## Adjustment of the electron affinity of GaS (R-3m) by number of layers

The question addressed here is what number of layers gives GaS (R-3m) an electron affinity of 4.06 eV, within 0.01 eV. It is answered by a sequence of PBEsol+D3(BJ) calculations in Quantum ESPRESSO. Relaxation of the crystal structures had been carried out beforehand with PBE+D3(BJ). Calculations are available only at the following settings: 1, 2, 3 and 4 layers.

The initial setting is 4 layers, and the corresponding result is 4.14 eV.

At the extreme setting used first, the value was too high. This leaves only the settings on one side to be tried. The run at 3 layers gives 4.11 eV.

The direction of the last step was correct, but its size was too small. Continuing in the same direction, the run at 1 layer gives 3.93 eV.

Since the target falls between the values obtained at 1 layer and 3 layers, an intermediate setting, 2 layers, is tried next. The result is 4.06 eV.

The deviation from the target is within the tolerance, and the search stops here.